Search for a target effective electron mass among crystals that contain oxygen

This section searches 9 crystals that contain oxygen for a crystal with an effective electron mass of 0.52 mₑ, allowing a deviation of 0.08 mₑ. Calculations with r2SCAN in the unnamed plane-wave code are carried out for one candidate after another. The crystal structures were relaxed beforehand with a different method, PBEsol.

From earlier calculations, the minimum direct gap is known for every candidate. The values are shown below.

| candidate | structure | minimum direct gap (eV) |
|---|---|---|
| Ba2CaHf3O9 | Cmmm | 4.39 |
| Na6WSiO8 | P2 | 3.43 |
| SrSc2HfO6 | R32 | 3.54 |
| GaInO3 | Cm | 1.93 |
| Ba3ZrSn2O9 | P4/mmm | 2.61 |
| LuScTa2O8 | Cm | 4.26 |
| SrSc2TiO6 | R32 | 2.71 |
| SiC3O8 | C2 | 7.64 |
| Zr4SO7 | Pmm2 | 2.13 |

Among crystals that contain oxygen, a larger minimum direct gap has mostly gone with a larger effective electron mass in earlier results, and the search makes use of this.

For the first candidate, SiC3O8, the calculated effective electron mass is 2.30 mₑ. The value exceeds the target. The next choice is Ba2CaHf3O9, which has a smaller minimum direct gap of 4.39 eV, and the calculation gives 0.49 mₑ. This crystal meets the target of 0.52 mₑ within the tolerance, and the search ends after two runs.